Among 14 crystals that contain silicon, we look for one with a Debye temperature of 505.97 K ± 30.00 K. Candidates are calculated one by one with PET-MAD-S 1.6 in UPET 0.3.1.

The volume per atom of every candidate is known from earlier calculations and listed below.

| candidate | structure | volume per atom (Å³) |
|---|---|---|
| Si5C7 | Pm | 9.332 |
| Ru2SiGe | R-3m | 13.004 |
| TaSi | Cmmm | 15.716 |
| NbWSi4 | C2/m | 13.898 |
| SiSn2Pb | P-4m2 | 32.552 |
| Si7SnC8 | P3m1 | 11.061 |
| SiGe18Pb | Pm | 23.685 |
| Hf3Si3N8 | Pm | 13.159 |
| Pd6Si2Ge | P-6 | 14.419 |
| ZrTi3Si4 | P2_1/m | 15.583 |
| Ti2TaVSi8 | C222 | 13.591 |
| Si5Sn | I-4m2 | 22.329 |
| Ti3NbSi2Ge2 | Pm | 15.716 |
| Nb2Mo2Si7Ge | P4mm | 14.069 |

In earlier results on crystals that contain silicon, the Debye temperature was mostly lower for those with a larger volume per atom. This trend guides the choice. The search starts with Si7SnC8, which yields 935.61 K. The value is too high. Moving to a larger volume per atom, we take SiGe18Pb, whose volume per atom is 23.685 Å³, and obtain 289.01 K. The result lies below the target. A crystal with a smaller volume per atom comes next, TaSi (15.716 Å³), and gives 375.14 K. This is too low, so the next candidate has a smaller volume per atom: Hf3Si3N8, at 13.159 Å³. It gives 318.73 K. Hf3Si3N8 goes against the rule of thumb, since its result lies further from the target. The volume per atom alone does not decide the outcome. Since the value falls short of the target, we pick Ru2SiGe, with a smaller volume per atom of 13.004 Å³. Its result is 493.79 K. With this result, the crystal fits the target of 505.97 K, and no further candidates are needed. The search took five runs.